Objective: identify which of 10 crystals of three elements has a Debye temperature of 227.48 K, within 3.00 K. The Debye temperature is calculated with Stillinger-Weber in LAMMPS, one candidate at a time. Known mean nearest-neighbour distances of the candidates, from earlier calculations, are as follows.

```
candidate         mean nearest-neighbour distance (Å)
ZnHg4Se5 (R3m)                                 2.5719
HgCdTe2 (R3m)                                  2.7993
ZnCd3Te4 (Pm)                                  2.7252
CdHg4S5 (P3m1)                                 2.5333
Zn2CdTe3 (P3m1)                                2.6627
Zn5Te4Se (I-4m2)                               2.5921
Zn3HgTe4 (P3m1)                                2.6557
Zn5Cd3S8 (P3m1)                                2.3735
Hg4Te3S (Pmm2)                                 2.6684
CdHg5Te6 (P31m)                                2.7978
```

Guide for crystals of three elements: a larger mean nearest-neighbour distance mostly means a lower Debye temperature, according to earlier results.

First run: CdHg5Te6, giving 145.56 K.

Since the value falls short of the target, Zn5Te4Se is chosen next for its smaller mean nearest-neighbour distance of 2.5921 Å. Result: 228.38 K.

This is the crystal sought, and the search ends.